Search over pressure for a target density in TaSi5Ge6 (P-4m2)

At which pressure does the density of TaSi5Ge6 (P-4m2) come to 4.88 g/cm³, within 0.02 g/cm³? Calculations with PBEsol in GPAW give the answer. Results can be looked up for the settings 0, 2, 4 and 6 GPa, but not for any intermediate setting.

A first calculation at 0 GPa yields 4.76 g/cm³. Given that the value is too low and that pressure raises the density, the appropriate next setting is 4 GPa. It yields 4.97 g/cm³. Drawing a straight line through the last two results, we expect the target at about 2.3 GPa. The run at 2 GPa, the nearest setting we can use, gives 4.87 g/cm³. Since this is within the tolerance, the search is complete.